To find which of 9 films with (110) faces reaches an ionisation energy of 5.91 eV within 0.10 eV, the ionisation energy is calculated for one candidate after another with PBE0@PBE in GPAW 26.7.0. All calculations start from structures previously relaxed with PBEsol. The band gap of each candidate is known from previous calculations:

| candidate | crystal structure | film | band gap (eV) |
|---|---|---|---|
| InP(110) | zinc blende | 10.4 Å | 2.291 |
| Ga5B2N7(110) | – | 11 Å, B at the surface | 3.321 |
| Pb3TeSe2(110) | I4/mmm | 9.3 Å | 1.663 |
| K2PtCl6(110) | Fm-3m | 13.7 Å | 3.935 |
| Y2Si2O7(110) | C2/m | 10.7 Å | 6.709 |
| ZnS(110) | zinc blende | 13.3 Å | 4.293 |
| BaZnF4(110) | Cmc2_1 | 12.1 Å | 7.769 |
| RbBr(110) | rock salt | 14.5 Å | 5.697 |
| AlGaInSb2P(110) | C222_1 | 11.5 Å | 1.938 |

Earlier results for films with (110) faces show that those with a larger band gap mostly have a higher ionisation energy. This guides the choice. The search starts with RbBr(110), which gives 6.79 eV. Since the value is above the target, a candidate with a smaller band gap follows: ZnS(110), at 4.293 eV. Result: 7.25 eV. With ZnS(110), the result went the wrong way, so the band gap is not all that counts. The search goes on from here. Since the value is above the target, a candidate with a smaller band gap follows: InP(110), at 2.291 eV. Result: 5.92 eV. The target of 5.91 eV is met by InP(110), at 5.92 eV, after three runs.